### Which of the crystals of the Cu3Au type has the wanted density

Among 13 crystals of the Cu3Au type, I searched for a density of 13.5 g/cm³ within 0.4 g/cm³, running LDA in VASP for one candidate at a time.

Known beforehand for each candidate is its mean atomic mass:

| candidate | mean atomic mass (u) |
|---|---|
| La3Ag | 131.15 |
| TiRh3 | 89.15 |
| NbCd3 | 107.53 |
| TaTc3 | 117.99 |
| AlPt3 | 153.06 |
| Ag3Au | 130.15 |
| NbZn3 | 72.26 |
| LiTi3 | 37.64 |
| V3Pt | 86.98 |
| Mg3Zr | 41.03 |
| La3Zn | 120.53 |
| ZrH3 | 23.56 |
| ZrRh3 | 99.99 |

Earlier results for crystals of the Cu3Au type show that those with a higher mean atomic mass mostly have a higher density. That guides the choice here.

The first run, for ZrH3, gives 5.4 g/cm³. The result is too low. ZrRh3, whose mean atomic mass is 99.99 u and so higher, gives 11.4 g/cm³. A straight line through the last two results puts the target at a mean atomic mass of about 126.74 u. The closest remaining candidate is Ag3Au (130.15 u), which gives 13.4 g/cm³. This crystal meets the target within the tolerance. Total: three runs.